# Search over pressure for the target volume per atom of Zn3Cd3SeS5 (Pmm2)

For Zn3Cd3SeS5 (Pmm2), we vary the pressure and calculate the volume per atom with PBEsol in the unnamed plane-wave code until it meets 16.31 Å³, within 0.09 Å³. The available runs cover 0, 4, 8 and 12 GPa and no other settings.

A first run at 4 GPa returns 17.48 Å³. Because pressure lowers the volume per atom, a result that is too high points to 8 GPa as the next setting. That run gives 16.87 Å³.

From a linear estimate on the last two points, the target lies at about 11.7 GPa. The run at the nearest setting, 12 GPa, gives 16.36 Å³. The target of 16.31 Å³ is met within the tolerance, so no further run is needed.

The table below gives each run in turn, in the order in which it was made.

```
pressure (GPa)  volume per atom (Å³)
4                              17.48
8                              16.87
12                             16.36
```